To find the biaxial strain in the (001) plane that brings the mean nearest-neighbour distance of Ba2HfTiO6 (P4/mmm) to 2.213 Å (within 0.001 Å), I ran a series of PBE calculations with VASP. Only the following settings are available for the runs: 0, +1, +2 and +3 %.

The run at +3 % is the starting point, and it yields 2.218 Å.
At this point the result is too high. The physics helps here: stretching a crystal usually moves its atoms apart. So +1 % is the sensible next step, and it returns 2.204 Å.
A linear estimate from the last two runs says about +2.3 %. So the next run is at +2 %, the nearest available, giving 2.213 Å.
That is within the tolerance, so the search stops here.